We search 11 point defects in crystals that contain tin for one with a change in volume per atom of 6.125 %. A deviation of up to 0.300 % is accepted. Each candidate is calculated in turn with PBE+D3(BJ) in Quantum ESPRESSO. The table below gives the distance to the site's neighbours for each candidate. These values come from earlier calculations.

```
candidate,crystal structure,defect,mean distance to neighbours (Å)
SiGe5Sn2,P3m1,25% In,2.604
ZnSn7O8,Pmm2,12.5% N,2.215
SnSeS,P-3m1,"As-doped, cell of 24 atoms",2.749
Sn2SeS3,P3m1,"As-doped, cell of 24 atoms",2.729
SnO,Pmn2_1,25% Bi,2.284
Sn3PbO4,P4mm,16.7% Ga,2.135
SnS2,P6_3mc,25% Cl,2.828
Sn2Se3S,P2/m,"Cl-doped, cell of 24 atoms",2.807
Si3Ge3Sn2,P3m1,16.7% As,2.473
BaSnF4,P4/nmm,"Bi-doped, cell of 24 atoms",2.334
CuSnO2,P4mm,"Cd-doped, cell of 32 atoms",2.314
```

Among point defects in crystals that contain tin, a larger distance to the site's neighbours mostly goes with a larger change in volume per atom. Earlier results show this. We use it to choose the next candidate.

1. The first crystal tried is Cd-doped CuSnO2. The result is 2.680 %.
2. This result is too low. A crystal with a larger distance to the site's neighbours is tried next. That is SiGe5Sn2 with 25% In, with a distance to the site's neighbours of 2.604 Å. It gives -0.216 %.
3. The value for SiGe5Sn2 with 25% In went away from the target. This contradicts the rule of thumb. The distance to the site's neighbours is only part of the picture. The search goes on from here. Since the result is too low, the next candidate has a larger distance to the site's neighbours. It is Cl-doped Sn2Se3S, whose distance to the site's neighbours is 2.807 Å. The calculation gives 0.583 %.
4. This is below the target. A larger distance to the site's neighbours should help. SnS2 with 25% Cl has a distance to the site's neighbours of 2.828 Å, and its result is 6.158 %.

This crystal meets the target within the tolerance. No further candidates are needed.